Pressure needed for a given change in volume per atom in ZrRu (CsCl type)

At which pressure does the change in volume per atom of ZrRu (CsCl type) reach −1.065 %, within 0.100 %? Calculations with r2SCAN in the unnamed code answer this. We can run at 2, 4, 6 and 8 GPa. No other settings are possible.

A run at 4 GPa comes first. It gives −1.990 %. The value is too low. With one point the direction is unclear. At 6 GPa, the second run gives −2.920 %. A linear estimate from the last two runs points to about 2.0 GPa. We run at 2 GPa, the closest setting available. The result is −1.016 %. This is close enough to the target of −1.065 %. The search is complete.